# Data for crystals that contain tellurium: locating a given maximum zone-centre phonon frequency without LO shift

Calculations with PET-OMAD-S in UPET 0.3.1 are used to find, among 10 crystals that contain tellurium, one whose maximum zone-centre phonon frequency without LO shift is 299 cm⁻¹ within 10 cm⁻¹. Candidates are taken one at a time. For each candidate, the mean nearest-neighbour distance is already known from previous calculations and is tabulated below.

```
candidate	structure	mean nearest-neighbour distance (Å)
MgScTe2I	P2/m	2.8658
HfTe2	Fd-3m	2.8687
Ga4Te3Se3	Pm	2.5083
BeCd2TeSe2	P3m1	2.4568
Mg2CdWTe6	Fm-3m	2.9108
Cd3SnTe2Se2	C2/m	2.8366
InTlTeSe	Ima2	2.8849
Be4Te3Se	P-4m2	2.3659
GaInTeSe	Fmmm	2.6990
MgBeTe4	P2_1/c	2.6807
```

The choice is guided by earlier results for crystals that contain tellurium: within that group, those with a larger mean nearest-neighbour distance mostly show a lower maximum zone-centre phonon frequency without LO shift.

1. The search starts with HfTe2, which gives 173 cm⁻¹.
2. Since the result falls short of the target, MgBeTe4 is chosen next for its smaller mean nearest-neighbour distance of 2.6807 Å. Its value is 299 cm⁻¹.

The crystal sought has therefore been found, after two runs.